# Tuning the strain normal to the plane of Ta3WC4 (C2/m) by biaxial strain in the (001) plane

At what biaxial strain in the (001) plane would the strain normal to the plane of Ta3WC4 (C2/m) reach 1.923 %, within 0.200 %? Calculations with PBE in CP2K were used to find out. Only a fixed set of settings was available for the simulations: -3, -1.5, +1.5 and +3 %.

At −1.5 %, the starting point, the result was 0.936 %. The value so far was too low. Since a crystal that is stretched in a plane usually gets thinner across it, the next run used −3 %, which gave 1.988 %. This result fell within the tolerance, so no further runs were needed. In all, the search took two runs. The runs, interpolated, placed exactly 1.923 % near −2.91 %.